### Finding the pressure at which KNbCu2Se4 (Ama2) reaches a chosen mean nearest-neighbour distance

Problem: at which pressure does the mean nearest-neighbour distance of KNbCu2Se4 (Ama2) reach 2.5138 Å, within 0.0030 Å? We answer this with PET-OMat-S calculations in UPET 0.3.1. Calculations are available only at the following settings: 0, 1, 2 and 4 GPa.

The first run, at 2 GPa, gives 2.5374 Å. Recall that pressure usually brings the atoms closer together. The value so far being too high, the next run takes 4 GPa, and the result is 2.5140 Å. Here the result meets the target within the tolerance, and the search is complete after two runs.